Tuning the density of Ti2GeSnO8 (Pmmm) through the strain along [001] under uniaxial stress

To find the strain along [001] under uniaxial stress at which Ti2GeSnO8 (Pmmm) attains a density of 5.42 g/cm³, within 0.01 g/cm³, we performed a series of PBEsol calculations with the unnamed code. Since runs are possible only at -0.8, 0, +0.8 and +1.6 %, the answer is restricted to these values.

We began at +0.8 %, where the calculation yields 5.38 g/cm³. It is known that stretching a crystal usually lowers its density. As the current result was too low, this pointed to -0.8 % as the next setting, and the run there gave 5.45 g/cm³. A straight line through the last two results reaches the target at about -0.11 %. The nearest available setting is 0 %, which gives 5.42 g/cm³. This value lies within the tolerance, so the search was complete after three runs.

The runs described above are summarized in the following table in the sequence in which they were made.

```
strain (%)  density (g/cm³)
0.8                    5.38
-0.8                   5.45
0                      5.42
```